To find which of 13 crystals that contain indium comes within 20.0 cm⁻¹ of a maximum zone-centre phonon frequency without LO shift of 599.7 cm⁻¹, I ran MACE-MPA-0 in MACE for one candidate at a time.

Earlier calculations already give the bulk modulus of every candidate. They are listed below.

<table>
<tr><th>candidate</th><th>bulk modulus (GPa)</th></tr>
<tr><td>GaInCdS4 (P222)</td><td>36.25</td></tr>
<tr><td>NaSrIn3P4 (P-43m)</td><td>46.92</td></tr>
<tr><td>TaInB4 (Pmmm)</td><td>204.31</td></tr>
<tr><td>Y2InPb5 (I4/mmm)</td><td>48.70</td></tr>
<tr><td>AlInAs2 (R3m)</td><td>62.38</td></tr>
<tr><td>InBP2 (P-4m2)</td><td>80.31</td></tr>
<tr><td>InCuSn2O6 (R3)</td><td>112.35</td></tr>
<tr><td>In8AuPd (C222)</td><td>42.49</td></tr>
<tr><td>Mn2AlGaIn2 (P4mm)</td><td>64.29</td></tr>
<tr><td>InAu4Sb (F-43m)</td><td>84.43</td></tr>
<tr><td>In5As4P (Imm2)</td><td>56.08</td></tr>
<tr><td>Sc3InO6 (R3)</td><td>163.79</td></tr>
<tr><td>LiMg2In2Ir3 (P-4m2)</td><td>124.37</td></tr>
</table>

The choice of candidates rests on earlier results for crystals that contain indium: those with a higher bulk modulus mostly have a higher maximum zone-centre phonon frequency without LO shift.

1. The search begins with TaInB4, whose maximum zone-centre phonon frequency without LO shift is 780.1 cm⁻¹.
2. That is too high, so the next candidate has a lower bulk modulus: LiMg2In2Ir3, at 124.37 GPa. It gives 353.1 cm⁻¹.
3. The linear estimate from the last two results is a bulk modulus of about 170.54 GPa. The closest remaining candidate is Sc3InO6, at 163.79 GPa, giving 606.7 cm⁻¹.

This is the crystal in question. The search is finished after three runs.